Finding a crystal with a set effective hole mass among crystals that contain indium

This section searches 12 crystals that contain indium for an effective hole mass of 0.240 mₑ, within 0.030 mₑ. Each candidate is calculated in turn with PBEsol in VASP.

The minimum direct gap of each candidate is known from earlier calculations. The table lists these values.

| candidate | structure | minimum direct gap (eV) |
|---|---|---|
| AlGaInAs3 | Imm2 | 0.450 |
| LiInS2 | I-42d | 2.182 |
| Al3Ga2In2P7 | I-4m2 | 1.468 |
| Sc2GaIn2N5 | Cm | 1.900 |
| GaInCdTe4 | P222 | 0.588 |
| ScAl2InN4 | R-3m | 2.306 |
| Al2GaIn2As5 | C2 | 0.667 |
| YSc2InN4 | R3m | 1.482 |
| Al2Ga2InN5 | Cm | 1.599 |
| RbInBrCl | P4mm | 2.740 |
| AlGa2In2P5 | Imm2 | 1.209 |
| InSnBr3 | Pnma | 1.908 |

Among crystals that contain indium, a larger minimum direct gap mostly goes with a larger effective hole mass. The search uses this to pick candidates.

A first calculation for AlGaInAs3 yields an effective hole mass of 0.086 mₑ.

The value is below the target. The next candidate should have a larger minimum direct gap. Al2GaIn2As5 has 0.667 eV, and it gives 0.114 mₑ.

A linear estimate from the last two results gives a minimum direct gap of about 1.643 eV. The closest remaining candidate is Al2Ga2InN5, with 1.599 eV. Its result is 0.925 mₑ.

The target is lower than this. A smaller minimum direct gap is needed. Al3Ga2In2P7, with 1.468 eV, yields 0.255 mₑ.

This value is close enough to the target. No further crystal is checked.